## Screening crystals of two elements by density

Using MACE-MPA-0 in MACE, we search 12 crystals of two elements for one with a density of 13.2 g/cm³, allowing a deviation of 0.3 g/cm³. Candidates are calculated one at a time. Here are the candidates with their mean atomic mass, which is known in advance.

```
candidate,mean atomic mass (u)
PtRu9 (P-6m2),110.5
Pt3Te4 (R-3m),156.5
Si9Ge5 (C2),44.0
AuSn3 (Cu3Au type),138.3
LuCo2 (cubic Laves),97.6
Al2O3 (Pna2_1),20.4
FeCu3 (Cu3Au type),61.6
CuSe (P4_2/mmc),71.3
RuP2 (Immm),54.3
FeNi3 (Fm-3m),58.0
PtP2 (C2/c),85.7
BiS3 (R3m),76.3
```

Among crystals of two elements, earlier results suggest that the density is mostly higher when the mean atomic mass is higher. The search makes use of this trend.

1. For LuCo2, the first candidate, the calculated density is 10.9 g/cm³.
2. The value falls short of the target, so we go to a higher mean atomic mass. For PtRu9 (mean atomic mass 110.5 u), the result is 13.1 g/cm³.

This crystal is the one we were looking for, so the search ends after two runs.